Going through crystals of space group I-4 to match a band gap

Let's search 11 crystals of space group I-4 for one whose band gap comes to 3.571 eV, within 0.100 eV, calculating one candidate at a time with HSE06 in VASP. Before any of these calculations, the crystal structures had been relaxed with r2SCAN, which is another method.

What we have to start with is the mean atomic mass of each one:

| candidate | mean atomic mass (u) |
|---|---|
| InCu2BTe4 | 95.4 |
| TiZnCuAgS4 | 51.6 |
| Cu2ZnSnS4 | 54.9 |
| CuAuRe2O8 | 63.4 |
| CdCu2GeTe4 | 102.8 |
| YV2InO8 | 36.1 |
| HfZnCu2S4 | 62.4 |
| Be2GeSnP4 | 41.7 |
| ZnBeSn2As4 | 76.4 |
| ZnBePb2As4 | 98.6 |
| Mg4BeSe5 | 50.1 |

So for crystals of space group I-4, earlier results say the mean atomic mass and the band gap mostly move in opposite directions. A higher mean atomic mass tends to mean a smaller band gap, and we pick on that basis. Our first calculation is for ZnBePb2As4, which comes to 0.193 eV. Below the target. Next is YV2InO8, whose mean atomic mass is lower at 36.1 u, giving 3.581 eV. So this is the crystal we were looking for.